# Screening crystals that contain scandium for a target transverse speed of sound

Among 10 crystals that contain scandium, one with a transverse speed of sound within 0.1 km/s of 4.6 km/s is sought. Calculations are performed with PET-OMAD-S in UPET for a single candidate at a time. Known values of the mean atomic mass are listed for each candidate in the table below.

\begin{tabular}{lrr}
\hline
candidate & structure & mean atomic mass (u) \\
\hline
Sc2NiPd & Heusler & 63.8 \\
ScCdPS & R3m & 55.1 \\
ScZnAlPd & F-43m & 60.9 \\
Sc5In2N7 & Immm & 39.5 \\
ScAl2InN4 & P2/m & 33.7 \\
Sc2GaN3 & P-3m1 & 33.6 \\
ScSbTe2S & Cm & 90.8 \\
ScAlN2 & C2/m & 25.0 \\
YSc2N3 & C2/m & 36.8 \\
ScTi2B6 & R-3m & 22.8 \\
\hline
\end{tabular}

Since earlier results for crystals that contain scandium show a lower transverse speed of sound mostly where the mean atomic mass is higher, the candidates are chosen with this in view. The first calculation, for ScAl2InN4, gives 5.0 km/s. As the result exceeds the target, the next candidate should have a higher mean atomic mass. Sc5In2N7, at 39.5 u, is chosen and yields 4.7 km/s. This result matches the target within the tolerance, so the crystal is the one being looked for. The search required two runs.